The question here is at which biaxial strain in the (001) plane the density of Ta2O5 (Pmmn) reaches 7.21 g/cm³, within 0.01 g/cm³, and calculations with PET-OMat-S in UPET 0.3.1 are used to answer it. At our disposal are runs at the settings 0, +0.75, +1.5 and +2.25 % and at no others, and it is within this set that the answer has to be found.

The first run, at 0 %, gives 7.41 g/cm³. It is known that stretching a crystal usually lowers its density. With the current value too high, this fixes the side on which the search must continue, and the run with +0.75 % returned 7.31 g/cm³. Drawing a straight line through the last two points, one expects the target near +1.50 %. The run at +1.5 %, the nearest setting to this, yields 7.21 g/cm³. The result falls within the tolerance of the target, and the search is complete after three runs.